This section follows a search for the biaxial strain in the (001) plane at which the maximum zone-centre phonon frequency without LO shift of Li2TiSiO5 (P4/nmm) equals 975.08 cm⁻¹ within 2.00 cm⁻¹, using PBEsol in VASP 6.6.1. We cannot choose the setting freely, because runs are possible only at -0.75, 0, +0.75 and +1.5 %.

At 0 %, the starting point, the result is 986.97 cm⁻¹. We are above the target, and with only one run the way forward is not clear. At -0.75 % the value is 998.16 cm⁻¹. A straight line through the last two runs reaches the target at about +0.80 %. The nearest setting available is +0.75 %, which gives 976.06 cm⁻¹. This result is close enough to the target of 975.08 cm⁻¹, and the search stops after three runs.

All of the runs discussed so far are collected in the following table in the order they were carried out.

```
strain (%),"max. phonon at Γ, no LO shift (cm⁻¹)"
0,986.97
-0.75,998.16
0.75,976.06
```